## Exercise: tuning the lattice parameter a of SiGe3 (Cm) through the share of Si replaced by Sn

Problem: at which share of Si replaced by Sn does the lattice parameter a of SiGe3 (Cm) reach 14.9828 Å, within 0.0400 Å? We answer this with calculations using PBEsol in GPAW. The allowed settings are 0, 33.3, 66.7 and 100 %, and no others.

At 66.7 %, the calculation gives 15.2467 Å. The value exceeds the target. We do not yet know the direction of change, so a second run is made at 33.3 %. The result is 14.9802 Å.

The value matches the target within the tolerance. The search is complete after two runs. If we interpolate between the runs, the exact value 14.9828 Å lies at roughly 33.6 %.